## Candidate films that contain scandium for a prescribed band gap

Among 10 films that contain scandium, the aim is to find one with a band gap of 1.5 eV, within 0.1 eV. The band gap is calculated with PBEsol in the unnamed plane-wave code, one candidate at a time.

Earlier calculations give the mean nearest-neighbour distance of each candidate. The values are listed below.

```
candidate         crystal structure    film  mean nearest-neighbour distance (Å)
ScVO4(101)                   I4_1/a   8.8 Å                               1.7722
ScGa3C3(11-20)                P-6m2   6.9 Å                               1.9841
GdScO3(001)                    Pnma  10.9 Å                               2.0922
ScGaCu2O4(11-20)              P-3m1   4.6 Å                               1.8473
Sc4InN5(100)                   C2/m  13.8 Å                               2.1191
ScAlN2(110)                  P4/mmm  10.7 Å                               2.0771
ScHfCu2(110)                 P4/mmm   9.0 Å                               2.6241
Sc2BiP(11-20)              P6_3/mmc   7.6 Å                               2.6305
ScTaC2(11-20)                  R-3m   9.5 Å                               2.1286
Sc5GeTe4(100)                  I4/m  18.2 Å                               2.7374
```

In films that contain scandium, the band gap and the mean nearest-neighbour distance have mostly varied in opposite directions in earlier results. The search relies on this tendency when choosing candidates.

First, GdScO3(001) is examined. Its band gap is 2.8 eV.

The value exceeds the target, so the search moves to a larger mean nearest-neighbour distance. The next candidate, ScHfCu2(110), has 2.6241 Å. It yields 0.0 eV.

The target lies above this value. The next crystal should have a smaller mean nearest-neighbour distance, and ScTaC2(11-20), at 2.1286 Å, is chosen. Its result is 0.0 eV.

Too low a value calls for a smaller mean nearest-neighbour distance. The candidate Sc4InN5(100), with 2.1191 Å, is calculated next and gives 0.0 eV.

The search ends without a match. The results so far and the rule that guided the search put the mean nearest-neighbour distance of the wanted crystal between 2.0922 Å and 2.1191 Å. None of the untried candidates falls in that range. The closest result was that of GdScO3(001), at 2.8 eV.